For Ga4Te3Se (P3m1), we search for the strain along [0001] under uniaxial stress that brings the minimum direct gap to 0.795 eV within 0.010 eV. Each run is an r2SCAN calculation in VASP 6.6.1. Before these calculations, the structures were relaxed with a different method, r2SCAN+D3(BJ). Keep in mind that calculations can be run only at 0, +1, +2 and +3 %, so the answer has to be one of these settings.

The search begins at 0 %, with a result of 0.727 eV. Because the first run already sat at the end of the range and came out too low, every remaining setting lies on one side of it. We therefore continued with +1 % and obtained 0.796 eV. Since this is within the tolerance, we stop here. Interpolation between the runs puts exactly 0.795 eV at roughly +0.99 %.